At which thickness of a film with (10-10) faces does the work function of Ti (P6/mmm) come to 3.638 eV, within 0.005 eV? Calculations with PBEsol, run in VASP 6.6.1, are used to settle this. The structures used here were relaxed beforehand with PBE, a separate method from the one used for the properties. No runs can be made between the listed settings, which are 6.6, 10.6, 14.5 and 18.5 Å.

At 10.6 Å, the starting point, the result is 3.561 eV. This is too low, and a single run does not show which way the setting should move, so a second run follows at 18.5 Å. It gives 3.536 eV. The last step moved the value the wrong way, so the next run is at 6.6 Å, on the other side, and gives 3.639 eV. Since the result falls inside the tolerance, the search is complete after three runs.